Among 12 crystals that contain magnesium, we look for one whose effective electron mass is 0.16 mₑ, to within 0.01 mₑ. Each candidate is calculated separately with PBEsol, using VASP. For reference, we list the minimum direct gap of each candidate. These values come from earlier calculations.

| candidate | minimum direct gap (eV) |
|---|---|
| NaMgAs (P4/nmm) | 1.01 |
| MgSiSb2 (Pna2_1) | 0.95 |
| MgZn2S3 (Pmn2_1) | 2.34 |
| MgGeO3 (C2/c) | 2.73 |
| Mg3Zn2CdSe6 (P31m) | 1.49 |
| MgS (P6_3mc) | 3.33 |
| MgZn2SeS2 (Imm2) | 2.00 |
| MgCuAgSiSe4 (I-4) | 0.67 |
| MgBeCd2Se4 (Pmm2) | 1.39 |
| MgZn2O3 (R3) | 1.42 |
| Mg2Zn3Cd3O8 (Pm) | 0.50 |
| MgZnSnSe4 (I-4) | 1.19 |

For crystals that contain magnesium, earlier results suggest a simple trend: the minimum direct gap and the effective electron mass tend to rise together, so a larger minimum direct gap mostly means a larger effective electron mass. We let this trend guide the search.

1. The first candidate is NaMgAs, and its effective electron mass comes out as 0.11 mₑ.
2. Since the value is too low, the next candidate should have a larger minimum direct gap. We take MgZn2O3, with 1.42 eV, which gives 0.22 mₑ.
3. A linear estimate gives a minimum direct gap of about 1.20 eV. Among the remaining candidates, MgZnSnSe4 comes closest at 1.19 eV. It gives 0.16 mₑ.

That matches the target of 0.16 mₑ, so this is the crystal we wanted, and the search is complete after three runs.